This entry tracks a search for the share of Au replaced by Ag that brings the shear modulus of Au8Sn (I4/mmm) to 10.7 GPa, within 0.4 GPa, using SevenNet-l3i5 calculations in SevenNet 0.13.0. Bear in mind that we can only look at 25, 50, 87.5 and 100 %, since those are the settings for which runs can be done here.

The search begins at 25 %, which gives 5.6 GPa.

The first run sat at one end of the available settings and its value came out too low. That leaves only the settings on one side, so the next run uses 50 %, which gives 10.7 GPa. The search is finished: the result lies within the tolerance, reached in two runs.